Question: at which pressure does the minimum direct gap of ScGaCu2O4 (P-3m1) reach 2.287 eV, within 0.020 eV? I answer it with r2SCAN calculations in the unnamed code. I can only run the calculations at 0, 3, 6 and 12 GPa.

Starting point: 0 GPa, giving 2.057 eV.

Result of the first run too low, and that run used the extreme setting at its end of the range. So I can only move one way. 3 GPa gives 2.172 eV.

A straight line through the last two runs reaches the target at about 6.0 GPa. The nearest available setting is 6 GPa, which gives 2.277 eV.

Close enough to 2.287 eV. I stop the search after three runs.